Finding a target electron affinity among films that contain germanium

The task is to find, among 8 films that contain germanium, a crystal with an electron affinity of 3.799 eV, give or take 0.060 eV. Calculations with HISS, carried out in the unnamed plane-wave code, are made for one candidate after another. The structures used here were not relaxed with the same method but had been relaxed beforehand with HSE06. Earlier calculations give the band gap of each candidate, and these values are listed in the table below.

```
candidate          crystal structure    film  band gap (eV)
GeO2(10-11)                   P3_121   6.9 Å            4.3
Ga2GeTe(110)                   I-42d   8.4 Å            1.4
SrGeF6(110)                    Fm-3m   8.9 Å            7.9
Ca2Ge3O8(110)                   C2/m  15.4 Å            5.8
Ag2GeTeS2(100)                  Imm2   4.1 Å            2.7
GeN2(001)                       Pa-3   7.0 Å            2.7
In2GeTe(110)                   I-42d   9.0 Å            1.5
K2Ge2Pb2O7(10-10)                P-3  10.0 Å            4.0
```

Earlier results for films that contain germanium show that those with a larger band gap mostly have a smaller electron affinity. This trend guides the choice of which candidate to try next.

The first candidate is K2Ge2Pb2O7(10-10), and its electron affinity comes out as 1.863 eV. That result is too low, so a crystal with a smaller band gap comes next: Ga2GeTe(110), whose band gap is 1.4 eV. It gives 3.807 eV. This is within the tolerance around the target of 3.799 eV, so the crystal sought has been found.